Target: an elastic constant C12 of 38.85 GPa, within 9.00 GPa. Candidates: 13 crystals of four elements. Method: SevenNet-0 in SevenNet, one crystal per run.

For each candidate we already have the volume per atom from previous calculations, as listed here:

| candidate | structure | volume per atom (Å³) |
|---|---|---|
| ZnGeAsP | R3m | 22.06 |
| ZrHfIr6B | P4mm | 14.96 |
| Al3InC2O2 | P3m1 | 12.83 |
| TaWCN | R3m | 11.02 |
| HfTiCN | P4/mmm | 11.10 |
| Hf3Ta2WN6 | P-6 | 11.94 |
| CaV2PbO6 | P4/mmm | 11.82 |
| Al3CuAs2Se2 | P-4m2 | 22.85 |
| Al4Ni2IrRu | R-3m | 12.94 |
| HfTiSO | P3m1 | 13.75 |
| GaInSn2O6 | R3 | 13.07 |
| CaYAsS | P4/mmm | 24.12 |
| ZrHfSnO6 | P3m1 | 11.31 |

We rely on a trend seen earlier for crystals of four elements: where the volume per atom is larger, the elastic constant C12 is mostly lower. This helps decide which candidate comes next.

We start with CaV2PbO6. It gives 121.45 GPa.

To bring the value down toward the target, we try a larger volume per atom. ZrHfIr6B, at 14.96 Å³, gives 172.51 GPa.

The result for ZrHfIr6B moved away from the target, against the rule of thumb, so volume per atom is not all that counts. The search continues. Since the value is too high, the next choice is Al3CuAs2Se2, whose volume per atom of 22.85 Å³ is larger. It yields 38.07 GPa.

Al3CuAs2Se2 meets the target with 38.07 GPa.